# Search for the share of N replaced by C at which ScN (rock salt) reaches a set lattice parameter a

I want to find the share of N replaced by C at which ScN (rock salt) has a lattice parameter a of 4.468 Å, within 0.008 Å. For this, I run PBEsol calculations in Quantum ESPRESSO. My calculations are restricted to the settings 0, 25, 50, 75 and 100 %, so I cannot evaluate any value in between.

The first run, at 100 %, gives 4.631 Å. Because the starting setting was already at the edge of the range and its result was too high, the search can only move in one direction. I take 75 % and obtain 4.589 Å.

The linear estimate from the last two runs is about 3 %. The closest setting is 0 %. It gives 4.465 Å. This is close enough to 4.468 Å, so no further run is needed.